This search looked for a formation energy of -0.380 eV/atom, within 0.010 eV/atom, among 10 crystals of space group Pmmm that contain silicon. The formation energy was computed candidate by candidate with PBEsol in GPAW.

For reference, the candidates' volumes per atom from earlier calculations were as follows.

| candidate | volume per atom (Å³) |
|---|---|
| HfTiSiGe | 16.363 |
| ZrTiV2Si4 | 14.233 |
| HfVSi2 | 14.911 |
| Zr2TaNbSi4 | 16.436 |
| NaLaSi4 | 20.780 |
| Ti2TaPdSi4 | 14.478 |
| KLaSi4 | 24.387 |
| RbLaSi4 | 25.988 |
| CsLaSi4 | 27.132 |
| Ti2TaPtSi4 | 14.557 |

The choice of candidates followed a trend seen in earlier results for crystals of space group Pmmm that contain silicon: where the volume per atom was larger, the formation energy was mostly higher as well. The first candidate was CsLaSi4, with a calculated formation energy of -0.261 eV/atom. Too high. A smaller volume per atom was sought, and NaLaSi4, at 20.780 Å³, gave -0.257 eV/atom. The result for NaLaSi4 moved away from the target, against the rule of thumb, so the volume per atom was not all that counted. The search continued. Since the value exceeded the target, HfVSi2 was chosen for its smaller volume per atom of 14.911 Å³. Its result was -0.379 eV/atom. It matched -0.380 eV/atom within the tolerance, which identified it as the crystal looked for. The search took three runs.